### Finding a crystal of the right electron affinity among films with (11-20) faces

The question is which of 16 films with (11-20) faces has an electron affinity of 4.730 eV to within 0.100 eV. The electron affinity is obtained candidate by candidate from PBE calculations in SIESTA 5.4.2. Before these calculations, the structures were relaxed with PBEsol, which is not the method used for the values themselves. We begin from the band gaps obtained in earlier calculations, shown for each candidate in the table that follows.

| candidate | crystal structure | film | band gap (eV) |
|---|---|---|---|
| Si2Ge3Sn(11-20) | P3m1 | 8.1 Å, H-capped | 1.301 |
| In3AsPN(11-20) | P3m1 | 6.0 Å | 0.465 |
| In3Sb2As(11-20) | P3m1 | 6.8 Å | 0.292 |
| Ca2NCl(11-20) | R-3m | 7.2 Å | 1.534 |
| ScGaHgO4(11-20) | R3m | 5.0 Å | 2.475 |
| GeSn(11-20) | P3m1 | 4.3 Å, H-capped | 1.680 |
| CdAs2O6(11-20) | P-31m | 7.3 Å | 1.609 |
| HfZnO3(11-20) | R3c | 10.6 Å | 3.110 |
| MgHgO2(11-20) | P3m1 | 10.1 Å | 0.637 |
| Lu2Tl5Bi3Te10(11-20) | – | 11 Å, Lu at the surface | 0.429 |
| Sc2AlGaN4(11-20) | P3m1 | 6.6 Å | 2.354 |
| Li2AlCuAs2(11-20) | R3m | 8.3 Å | 0.539 |
| Ga4InAs2P3(11-20) | R3m | 6.0 Å | 0.386 |
| GeSn2C(11-20) | R3m | 3.9 Å | 0.528 |
| GaInAs2(11-20) | P3m1 | 6.2 Å | 0.876 |
| GaIn2Sb3(11-20) | P3m1 | 4.5 Å | 1.155 |

To decide which candidate to try, we rely on earlier results for films with (11-20) faces, in which those with a larger band gap mostly have a smaller electron affinity.

The first candidate is HfZnO3(11-20), whose electron affinity comes out at 3.401 eV.

The result is too low, so we pick Sc2AlGaN4(11-20), which has a smaller band gap of 2.354 eV. Its calculation gives 1.958 eV.

The result for Sc2AlGaN4(11-20) does not follow the expected trend and lies further from the target. So the band gap is not all that counts, and the search goes on. Since the result is below the target, we turn to a crystal with a smaller band gap, namely Ga4InAs2P3(11-20) (0.386 eV). It gives 4.740 eV.

This crystal satisfies the target of 4.730 eV, which ends the search.